### Searching crystals of space group Cc for a given band gap

Which crystal, of 10 crystals of space group Cc, reaches a band gap of 1.31 eV, within 0.10 eV? Candidates are calculated singly with PBEsol in the unnamed code. Earlier calculations give the formation energy of each candidate:

```
candidate     formation energy (eV/atom)
Sc4Ga2Ge3O15                       -2.55
Ge2SnC3                             0.53
AlGaTeS2                           -0.72
AlAsN2O                            -0.88
In2Se3                             -0.49
Hg3SeS2                            -0.20
Al2TeSeS                           -0.78
VNiSbO6                            -1.48
In2SeS2                            -0.54
GaCuSeS                            -0.54
```

The choice is guided by earlier results for crystals of space group Cc: where the formation energy is higher, the band gap is mostly smaller.

1. For In2Se3, the first candidate, the band gap comes out as 0.91 eV.
2. Since the value is too low, Al2TeSeS is tried next for its lower formation energy of -0.78 eV/atom. It gives 2.46 eV.
3. Too high. Next comes In2SeS2, with a higher formation energy of -0.54 eV/atom. Result: 1.39 eV.

This is the crystal that was looked for, so the search ends.